## Target band gap within a set of crystals that contain sodium

Which of 16 crystals that contain sodium has a band gap of 1.65 eV, within 0.20 eV? We calculate the band gap for one candidate at a time, with PBE in CP2K 2026.2.

The mean atomic mass is available for all candidates:

| candidate | structure | mean atomic mass (u) |
|---|---|---|
| NaAu2 | cubic Laves | 138.98 |
| NaLaGa8 | C2/m | 71.97 |
| NaLaSn2O6 | Fm-3m | 49.53 |
| NaSnSb | P4/nmm | 87.82 |
| Na2HgSe2 | I4/mmm | 80.90 |
| Na3Sc3Ag6As4P2 | P321 | 67.37 |
| Na6InAuS4 | R-3 | 48.16 |
| Na6IClO2 | P4/mmm | 33.23 |
| NaLiMn2O4 | P2/m | 25.48 |
| K4NaCl5 | C2/m | 35.66 |
| Na2CO3 | C2/m | 17.66 |
| NaLiMn2S4 | Pm | 33.51 |
| Na2OsO4 | P-62m | 42.89 |
| Na2Ta2S5O | I4/mmm | 58.42 |
| NaScZr2O6 | Amm2 | 34.64 |
| NaLiO | I4/mmm | 15.31 |

In earlier results for crystals that contain sodium, the band gap is mostly smaller where the mean atomic mass is higher. This is used to pick candidates.

Starting with NaLaSn2O6, we obtain a band gap of 0.86 eV. This is too low, so next is a crystal with a lower mean atomic mass: NaLiMn2S4, with 33.51 u. It gives 0.00 eV. With NaLiMn2S4, the value moved away from the target despite the guide, so mean atomic mass does not account for everything. Further candidates follow. Since the value is too low, we pick NaLiO, whose mean atomic mass is lower at 15.31 u. The result is 1.59 eV. The target of 1.65 eV is met, and the search ends with this crystal.